## Setting the refractive index of Hf3N4 (I-43d) by adjusting the share of Hf replaced by Ge

The refractive index of Hf3N4 (I-43d) depends on the share of Hf replaced by Ge, and the task is to find the setting at which it equals 2.710 within 0.020. All calculations use PBEsol in the unnamed plane-wave code. For this question, the available settings are 33.3, 66.7, 83.3 and 100 %. Runs at any setting in between cannot be made.

The first calculation, at 83.3 %, gives 2.502. This falls short of the target. To learn which way the setting has to go, a second run is made at 66.7 %, giving 2.706. The value now agrees with the target of 2.710 within the tolerance, and the search is complete after two runs.